## Finding the strain along [100] under uniaxial stress that gives Ti4Si3Ge (P2/m) a target mean nearest-neighbour distance

At which strain along [100] under uniaxial stress does the mean nearest-neighbour distance of Ti4Si3Ge (P2/m) come to 2.5959 Å, within 0.0010 Å? To answer this, PET-MAD-S 1.6 calculations are run in UPET at several settings. Only the settings -1.5, 0, +0.75 and +1.5 % can be computed.

The starting point is 0 %, and the result there is 2.6037 Å. This is above the target, and a single run does not show which way to move, so a second run is made at -1.5 %. It gives 2.6155 Å. A linear estimate from the last two results places the target near +0.99 %. The next run is therefore at +0.75 %, the closest setting available, and it gives 2.5993 Å. The last two results define a straight line that reaches the target at about +1.22 %. Since the closest setting available is +1.5 %, the next run uses it and gives 2.5964 Å. With this result inside the tolerance, the workflow stops, having used four runs in total.